### Screening crystals that contain nickel for one particular volume per atom

The task is to find, among 13 crystals that contain nickel, one with a volume per atom of 18.5 Å³, give or take 0.3 Å³. Each candidate is calculated in turn with LDA in CP2K.

The mean atomic mass of each candidate is known in advance, as the table shows:

| candidate | mean atomic mass (u) |
|---|---|
| Co2Ni2SiGe (P3m1) | 56.0 |
| FeNi2S4 (spinel) | 43.1 |
| Ti2Ni2SiGe (P2_1/m) | 52.3 |
| Ni6Si2Ge (P-6) | 53.4 |
| In2Ni3Bi2 (C2/m) | 117.7 |
| FeNi2Se4 (spinel) | 69.9 |
| NiCuSb2 (P-3m1) | 91.4 |
| InNi (CsCl type) | 86.8 |
| CoNi3Sn8 (P4/mmm) | 98.7 |
| NaNiO2 (C2/m) | 28.4 |
| Ni3Pb2S2 (R-3m) | 93.5 |
| TiNi (P4/nmm) | 53.3 |
| Ni2AgSn (Heusler) | 86.0 |

In earlier results for crystals that contain nickel, those with a higher mean atomic mass mostly had a larger volume per atom. This rule shapes which candidate comes next. The first calculation is for Ni3Pb2S2. It yields 16.4 Å³. The result is too low. The next pick is In2Ni3Bi2, with a higher mean atomic mass of 117.7 u. It returns 18.3 Å³. That result is close enough to the target of 18.5 Å³. The search ends with this crystal.